# Finding the biaxial strain in the (001) plane that gives LaAlRu (Imma) the wanted density

Let's find which biaxial strain in the (001) plane brings the density of LaAlRu (Imma) to 7.147 g/cm³, within 0.008 g/cm³. The calculations use PBE in VASP. The set of possible runs is limited to 0, +0.75, +1.5 and +2.25 %.

The first run, at 0 %, gives 7.317 g/cm³. The current value is too high. It is known that stretching a crystal usually lowers its density. Following that, the next setting is +0.75 %, with a result of 7.263 g/cm³. Using a straight line through the two latest runs, we'd expect the target at about +2.36 %. We run the nearest setting, +2.25 %, and get 7.150 g/cm³. This is close enough to the target of 7.147 g/cm³, and we can stop.